Which of 14 crystals that contain molybdenum has a longitudinal speed of sound of 5.08 km/s, within 0.05 km/s? To find out, we calculate the longitudinal speed of sound with EAM in LAMMPS 22 Jul 2025 for one candidate after another. Earlier calculations provide the volume per atom for all candidates. They are collected here.

| candidate | volume per atom (Å³) |
|---|---|
| W3Mo (P4/mmm) | 15.89 |
| NiMo3 (P2/m) | 14.95 |
| TaMo2 (I4/mmm) | 16.30 |
| TaW2Mo (Pmmm) | 16.28 |
| Ta2Mo5 (I4/mmm) | 16.19 |
| W3Mo (Fm-3m) | 15.89 |
| TiTaMo2 (P4mm) | 16.52 |
| W4Mo3 (I4/mmm) | 15.89 |
| Ti3Mo (Fm-3m) | 17.18 |
| CoMo15 (Pm-3m) | 15.46 |
| TaPtMo2 (P4_2/mmc) | 16.58 |
| WMo (Cmme) | 15.78 |
| NiMo2 (I4/mcm) | 14.19 |
| Ta5Mo3 (P4/mmm) | 17.04 |

The choice is guided by what earlier results show for crystals that contain molybdenum: where the volume per atom is larger, the longitudinal speed of sound is mostly lower.

1. We start with W3Mo (Fm-3m). Its longitudinal speed of sound is 5.37 km/s.
2. The value is too high, which points to a larger volume per atom. The next choice, TaW2Mo at 16.28 Å³, yields 5.08 km/s.

This crystal is the one the search was for. It took two runs to find it.